Setting the mean nearest-neighbour distance of KLaTe2 (R-3m): a search over strain along [1-100] under uniaxial stress

The question is which strain along [1-100] under uniaxial stress brings the mean nearest-neighbour distance of KLaTe2 (R-3m) to 3.261 Å, within 0.001 Å. Calculations with PBEsol in SIESTA answer it. Runs are available only at -3, -2, -1 and 0 %.

At 0 % the result is 3.283 Å.
The last result was too high. Given that stretching a crystal usually moves its atoms apart, −2 % is chosen next. It yields 3.267 Å.
A straight line through the last two runs reaches the target at about −2.7 %. The nearest available setting, −3 %, gives 3.261 Å.
The target was 3.261 Å. This result is within tolerance, and the search stops here.